## On the share of Na replaced by Li required for a given lattice parameter a in NaCNO (R3m)

Using VASP 6.6.1 and PBE, a series of runs was performed on NaCNO (R3m) to locate the share of Na replaced by Li at which its lattice parameter a equals 6.30 Å within 0.04 Å. Results can be obtained at 0, 33.3, 66.7 and 100 %, but not at intermediate or further settings.

At 0 %, the initial calculation yields 6.38 Å. The value from the first run, taken at an end of the range, was too high. Since the search cannot go further in that direction, it proceeds to 66.7 %, where the value is 6.04 Å. Since the target falls between the values found at 0 % and 66.7 %, 33.3 % is chosen next. The result is 6.19 Å. Neither 0 % nor 33.3 %, the two neighbouring settings whose results enclose 6.30 Å, comes within the tolerance. The nearer result belongs to 0 % and amounts to 6.38 Å. A linear estimate between the two points gives about 14 % for the target.